Target: an electron affinity of 2.1 eV, within 0.1 eV. Candidates: 9 films with (11-20) faces. I calculate them one by one with HSEsol, in VASP. The structures were relaxed beforehand with PBEsol.

The band gap of every candidate is already known from earlier calculations. I list them here.

| candidate | crystal structure | film | band gap (eV) |
|---|---|---|---|
| Hg2SeS(11-20) | P3m1 | 8.5 Å | 1.60 |
| SnPbTeSe(11-20) | R3m | 8.8 Å | 1.14 |
| YCuSO(11-20) | R3m | 7.6 Å | 2.83 |
| Al2CS(11-20) | R3m | 6.9 Å | 1.88 |
| Al2AsP(11-20) | R3m | 15.8 Å | 1.68 |
| CdPbTeSe(11-20) | P3m1 | 11.6 Å | 1.70 |
| Cd3TeSe2(11-20) | P3m1 | 8.8 Å | 2.12 |
| CdHg2Te3(11-20) | P3m1 | 9.2 Å | 1.45 |
| Hg2TeSe(11-20) | R3m | 6.7 Å | 1.33 |

For films with (11-20) faces, I know from earlier results that the electron affinity is mostly smaller when the band gap is larger. I pick candidates accordingly.

Starting with SnPbTeSe(11-20): 3.8 eV.

That is above the target. Next is Cd3TeSe2(11-20), with a larger band gap of 2.12 eV. Result: 4.0 eV.

The rule of thumb fails for Cd3TeSe2(11-20): its result moved away from the target. The band gap alone is not enough. I continue. To lower the result, a candidate with a larger band gap is needed. YCuSO(11-20), at 2.83 eV, gives 2.1 eV.

This is the crystal I was looking for.